The task is to find which of 9 crystals that contain titanium has a Debye temperature of 527.90 K, within 10.00 K. The Debye temperature is calculated for one candidate at a time, with PBEsol in GPAW 26.7.0. For each candidate, the mean nearest-neighbour distance is known from previous calculations. The table collects these values.

| candidate | structure | mean nearest-neighbour distance (Å) |
|---|---|---|
| TiTaAl2 | P4/mmm | 2.8033 |
| TiTaRu2 | P4/mmm | 2.6599 |
| TiRu2W | P4/mmm | 2.6246 |
| TiAlWC | P-3m1 | 2.2665 |
| TiSiO4 | Cmmm | 1.8313 |
| Ti2GeSnO8 | Cmm2 | 1.9342 |
| Ti2CuRu | P4/mmm | 2.6323 |
| ZrTiN2 | R-3m | 2.1704 |
| Ti3Ga | I4/mmm | 2.7401 |

Among crystals that contain titanium, a larger mean nearest-neighbour distance mostly goes with a lower Debye temperature. Earlier results show this. The choice of candidate follows from it.

The search starts with ZrTiN2. The result is 770.24 K. The result is above the target. So a crystal with a larger mean nearest-neighbour distance comes next: TiRu2W, at 2.6246 Å. It yields 412.25 K. The value falls short. A smaller mean nearest-neighbour distance should help. TiAlWC has 2.2665 Å and gives 529.18 K. It matches the target of 527.90 K. The search stops after three runs.